Among 11 crystals that contain aluminium, we seek a formation energy of −1.061 eV/atom, allowing a deviation of 0.030 eV/atom. Calculations with PBE in VASP 6.6.1 proceed one candidate at a time. For each candidate, the mean nearest-neighbour distance is already known from previous calculations. The table collects these values.

```
candidate            mean nearest-neighbour distance (Å)
AlAg (P3m1)                                         2.76
AlGaBAs3 (C222_1)                                   2.24
AlGaAsN (P222_1)                                    2.12
Al4Cu (R-3m)                                        2.70
TiNbAl2Ru4 (P4/mmm)                                 2.65
Al5Cd (P2/m)                                        2.84
ZnAlGaSe4 (I-4)                                     2.44
Al5Co3Ni2 (P-6m2)                                   2.53
Al5Ga3N8 (P-4)                                      1.92
Al2GaPN2 (P2_1)                                     2.00
Lu2Al3In3 (Pmm2)                                    2.99
```

Among crystals that contain aluminium, a larger mean nearest-neighbour distance mostly goes with a higher formation energy, as earlier results show. The search uses this relation to choose its candidates.

The first candidate is Al2GaPN2, and its formation energy comes out as −0.769 eV/atom. This result is too high, so we turn to a crystal with a smaller mean nearest-neighbour distance: Al5Ga3N8, whose mean nearest-neighbour distance is 1.92 Å. It gives −1.042 eV/atom. The crystal therefore satisfies the condition, and the search stops here.